This section determines the thickness of a film with (11-20) faces that gives AlGa2InSb4 (P3m1) an ionisation energy of 5.120 eV, within 0.020 eV, from HSE06+D3(BJ) calculations in VASP 6.6.1. All calculations use structures that we first relax with PBEsol. The available settings are limited to 4.4, 6.6, 8.8 and 11 Å.

A first run at 4.4 Å gives a value of 5.549 eV. Since the first run starts from the edge of the range and gives too high a value, the search can only move one way. The run with 8.8 Å follows and gives 5.220 eV. We extend the step to 11 Å, since the last change is in the right direction but insufficient. The result is 5.114 eV. This value is within the tolerance, which ends the search.